**Setting the Young's modulus of SnS2 (P4_2/nmc) through the choice of share of S replaced by Te**

At which share of S replaced by Te does the Young's modulus of SnS2 (P4_2/nmc) come to 37.2 GPa, within 0.6 GPa? This is determined with r2SCAN+D3(BJ) in the unnamed code. Calculations are available only at 0, 12.5, 50, 75 and 100 %.

The first run, at 100 %, gives 25.2 GPa.

The first run, at the limit of the available settings, gave too low a value. Only the settings on one side are left, and 75 % is tried next: 25.5 GPa.

Continuing in the same direction to 50 % gives 27.2 GPa, as the last step was not large enough.

The last step went the right way but not far enough, so the next run is at 12.5 %, further on. It gives 34.3 GPa.

The step was in the right direction but too short. Going further, to 0 %, gives 37.4 GPa.

This meets the target within tolerance, which ends the search.